Search over pressure for a chosen density of Mg3Sb2 (P-3m1)

Target: a density of 4.17 g/cm³ for Mg3Sb2 (P-3m1), within 0.02 g/cm³. Setting varied: pressure. Each run is calculated with PBEsol in VASP. Only the settings 0, 1, 2, 3 and 4 GPa are supported for runs.

The search starts at 0 GPa, where the result is 4.07 g/cm³. 1 GPa is chosen next because the value is too low and pressure raises the density. The calculation returns 4.16 g/cm³. The target of 4.17 g/cm³ is met within the tolerance after two runs.